**Screening films with (010) faces for a desired work function**

The question considered here is which of 10 films with (010) faces reaches a work function of 4.45 eV to within 0.10 eV. Calculations in VASP 6.6.1 with PBEsol address it, candidate by candidate.

For each candidate, the mean nearest-neighbour distance has been determined in previous calculations, as summarised in the table below.

```
candidate       crystal structure                    film  mean nearest-neighbour distance (Å)
TaNbAsP(010)                 Imm2                  10.2 Å                               2.5118
CsRb3K2(010)                    –  13 Å, K at the surface                               4.8294
CdPdO3(010)                    Cc                  21.3 Å                               1.9610
Ca2AgGe(010)                 Amm2                   5.8 Å                               2.8528
Rb2Pd3Se4(010)               Fddd                  11.1 Å                               2.6430
Pt2Si(010)                   Pnma                   5.5 Å                               2.3695
InPb(010)                    C2/m                  10.3 Å                               3.2517
TaNbP2(010)                    Pc                   4.7 Å                               2.4806
NbW(010)                     Cmmm                   6.8 Å                               2.7298
RhWS2O2(010)                 Cmmm                  12.0 Å                               2.1094
```

As earlier results for films with (010) faces show, those with a larger mean nearest-neighbour distance mostly have a smaller work function, and this relationship informs the order in which candidates are examined.

For RhWS2O2(010), the first crystal considered, the work function comes out as 5.58 eV.

The result is above the target, which points to a crystal with a larger mean nearest-neighbour distance. For Ca2AgGe(010), with a mean nearest-neighbour distance of 2.8528 Å, the value obtained is 3.10 eV.

The straight line defined by the last two results reaches the target at a mean nearest-neighbour distance of approximately 2.4481 Å. The next calculation is therefore made for TaNbP2(010), whose mean nearest-neighbour distance of 2.4806 Å is closest, and gives 4.75 eV.

Linear estimation from the two latest results indicates a mean nearest-neighbour distance of about 2.5483 Å. Of those remaining, TaNbAsP(010) (2.5118 Å) is the nearest, and it gives 4.67 eV.

This value is too high, so a crystal with a larger mean nearest-neighbour distance is considered next: Rb2Pd3Se4(010), whose mean nearest-neighbour distance is 2.6430 Å. It gives 4.19 eV.

The search ends here without success. On the basis of the results so far and the rule that directed the search, the wanted crystal would have a mean nearest-neighbour distance between 2.5118 Å and 2.6430 Å. Among the candidates not yet tried, none lies in this interval. The closest value reached was TaNbAsP(010)'s, 4.67 eV.